We now ask which of 10 crystals of space group C222 has a formation energy of −0.28 eV/atom, within 0.01 eV/atom, calculating the formation energy for one candidate at a time with PET-OMat-S in UPET. Earlier calculations provide the mean nearest-neighbour distance for each of the candidates, and we collect these values in the table that follows.

| candidate | mean nearest-neighbour distance (Å) |
|---|---|
| Ta2MoSi6 | 2.5618 |
| Al8Cu3Pt | 2.5630 |
| CuAuSn8 | 2.8150 |
| Al6AsP5 | 2.3931 |
| Al4Cu2AsPSe4 | 2.4106 |
| In6AsP5 | 2.5894 |
| In3Ge2BiS8 | 2.6235 |
| Ga6AsP5 | 2.3933 |
| ZnCd3PbTe4Se | 2.7721 |
| Al4GaInAs6 | 2.5001 |

Earlier results for crystals of space group C222 show that those with a larger mean nearest-neighbour distance mostly have a higher formation energy, and this guides our choice among the candidates.

The first candidate is In6AsP5, and the calculation gives a formation energy of −0.23 eV/atom. As the last result is too high, we pick Ta2MoSi6, whose mean nearest-neighbour distance of 2.5618 Å is smaller, and find −0.46 eV/atom. A straight line through the last two results puts the target at a mean nearest-neighbour distance of about 2.5834 Å. Of the crystals left, Al8Cu3Pt comes nearest, with 2.5630 Å, and it gives −0.28 eV/atom. Since this is within the tolerance of the target, this crystal is the one we were looking for.